Target: formation energy of −2.457 eV/atom (tolerance 0.020 eV/atom). Candidates: 9 crystals of space group P4_2/mnm. Method: PBE, VASP 6.6.1, one candidate per run.

The table lists the volume per atom of every candidate, taken from earlier calculations.

```
candidate  volume per atom (Å³)
Ni4RuW10                  14.53
LuNi4As2                  13.83
SrLi4B2O6                 10.97
VNi4As2                   12.91
TmFe4P2                   12.51
In3Ru                     23.14
TiVAlNi2                  13.37
YFe4As2                   14.41
YCr4Si2                   14.33
```

Earlier results for crystals of space group P4_2/mnm show that those with a larger volume per atom mostly have a higher formation energy. This guides the choice of candidates.

The search starts with In3Ru, which gives −0.138 eV/atom. Above target. A candidate with a smaller volume per atom is taken: TmFe4P2, volume per atom = 12.51 Å³, giving −0.714 eV/atom. Too high. Next candidate with a smaller volume per atom: SrLi4B2O6 (10.97 Å³), result −2.454 eV/atom. The result matches −2.457 eV/atom, so this crystal is the one sought. The search ends after three runs.